### Finding the pressure that gives MoTeO6 (P4/mbm) a chosen minimum direct gap

Here we search for the pressure that brings the minimum direct gap of MoTeO6 (P4/mbm) to 0.71 eV, to within 0.02 eV. Each trial is a calculation with LDA in VASP. The structures used here were not relaxed with the same method but had been relaxed beforehand with r2SCAN. Only 0, 5, 10, 15 and 20 GPa are available as settings for the runs, and any answer must be chosen from among them.

To get started, we calculate at 10 GPa and obtain 0.60 eV.

The value falls short of the target, but we need a second point to see the trend. At 0 GPa we obtain 0.33 eV.

If we draw a straight line through the two most recent results, it meets the target near 14.1 GPa. We therefore run at 15 GPa, the closest available setting, and get 0.70 eV.

The result lies within the tolerance, which means the search is finished. Reaching 0.71 eV took three runs.